## Strain along a shortest lattice vector under uniaxial stress needed for GaS (single layer) to reach a target minimum direct gap

The objective was a minimum direct gap of 2.60 eV (tolerance 0.02 eV) for GaS (single layer), adjusted through the strain along a shortest lattice vector under uniaxial stress. Runs were done in GPAW with PBEsol. No runs could be made outside the settings -1.6, -0.8, 0, +0.8 and +1.6 %.

The search started at -1.6 %, which gave 2.84 eV. Since the first run was already at the limit of the range and gave too high a value, the remaining settings all lay in one direction. -0.8 % was selected next. Result: 2.76 eV. A straight-line estimate through the last two results gave roughly +0.80 %. Rounded to the nearest available setting, +0.8 %, this yielded 2.60 eV. The tolerance was met, and the search ended here.